I search for the pressure that gives Mg2ZnGe3S6 (P2/m) a mean nearest-neighbour distance of 2.61 Å, within 0.01 Å. The runs use CHGNet 0.3.0 in the chgnet package. The available runs cover 0, 3, 6 and 9 GPa, with nothing in between.

Starting at 0 GPa, I get a value of 2.65 Å.

The value so far is too high. Since pressure usually brings the atoms closer together, I move to 6 GPa, which gives 2.56 Å.

Going by a straight line through the last two points, the target lies at about 2.7 GPa. So I take 3 GPa, the nearest setting, which gives 2.60 Å.

This lies within the tolerance, so I stop the search.